At which biaxial strain in the (111) plane does the mean nearest-neighbour distance of Cr4AlCuS8 (F-43m) reach 2.3291 Å, within 0.0010 Å? We answer this with calculations using PBE in VASP. Runs are available at -1, -0.5, 0, +0.5 and +1 % and at no other settings.

We start at 0 % and get 2.3205 Å. It helps to recall that stretching a crystal usually moves its atoms apart. With the value too low, this points us toward +0.5 %, which gives 2.3251 Å. Drawing a straight line through the last two results, we expect the target near +0.93 %. We run at +1 %, the closest setting we can use, and get 2.3294 Å. That result is close enough to 2.3291 Å, and we can stop.